To find the biaxial strain in the (001) plane at which Si2GeO6 (C222) has an in-plane stress of -1.06 GPa (within 0.20 GPa), I ran PBEsol calculations in the unnamed code. We can run the calculations at -1.6, -0.8, +0.8 and +1.6 % and at no other setting.

I started at +0.8 %, which gives 0.92 GPa.

So far the value is too high. The next setting follows from the fact that more stretching needs more tensile stress, which points to -1.6 %. Its result is -1.83 GPa.

From the last two runs, a linear estimate lands at about -0.93 %. At -0.8 %, the closest setting available, the result is -0.92 GPa.

The value is acceptably close to -1.06 GPa, so no further runs are needed.